We search for the thickness of a film with (010) faces at which the surface energy of TiSi (Cmmm) reaches 1.403 J/m² within 0.003 J/m², using PBEsol calculations in Quantum ESPRESSO 7.5. The available settings are limited to 4.1, 6.2, 8.3 and 10.3 Å.

The search begins at 8.3 Å, which gives 1.397 J/m². Since one run alone does not reveal the direction and the value is too low, we try 4.1 Å next and obtain 1.264 J/m². We switch to the opposite side with a run at 10.3 Å, because the last step moves away from the target. The result is 1.404 J/m². The result meets the target of 1.403 J/m² within the tolerance, so the search stops after three runs.